This search looks for the biaxial strain in the (0001) plane that gives RuMo (WC type) a Fermi velocity of 4.40 ×10⁵ m/s, allowing 0.05 ×10⁵ m/s. All runs are done in GPAW with PBEsol. Only the settings -1.2, 0, +1.2 and +2.4 % are accessible to the calculations.

Starting point: 0 %, with a result of 5.09 ×10⁵ m/s.

Above target. To find the direction, the next run is made at -1.2 %, which gives 5.42 ×10⁵ m/s.

A straight line through the last two runs reaches the target at about +2.5 %. The nearest available setting is +2.4 %, which gives 4.41 ×10⁵ m/s.

The value is within the tolerance. The search ends.